Finding a crystal with a given effective hole mass among crystals that contain strontium

Our task is to find a crystal. It should have an effective hole mass of 0.20 mₑ, within 0.05 mₑ. The candidates are 12 crystals that contain strontium, and we calculate them one by one with PBEsol in VASP.

Before we start, let us look at what is known. Earlier calculations provide the band gap of each candidate. The table lists them.

```
candidate            band gap (eV)
SrLi4Se2I2 (P4/mmm)          1.989
SrHfTiSnO6 (Pmm2)            1.492
SrSnO3 (Pnma)                1.964
SrZn3O4 (R-3m)               1.353
SrZn2O3 (Immm)               1.252
NaSrIn3P4 (P-43m)            0.339
Sr3ZrHfO7 (I4mm)             3.271
SrCa4O5 (C2/m)               3.413
SrSeO3 (P2_1/m)              3.612
SrCaZrSnO6 (P4/mmm)          2.088
SrClF (P4/nmm)               5.728
BaSrHf2O6 (Pmc2_1)           3.567
```

Earlier work on crystals that contain strontium gives us a hint. If the band gap is larger, the effective hole mass is mostly larger as well. We follow this hint when choosing. Our first choice is SrLi4Se2I2. For it we obtain 0.66 mₑ. The target is lower than this. We move to a crystal with a smaller band gap. That is NaSrIn3P4, at 0.339 eV. The result is 0.17 mₑ. This crystal is the one we wanted. The search ends after two runs.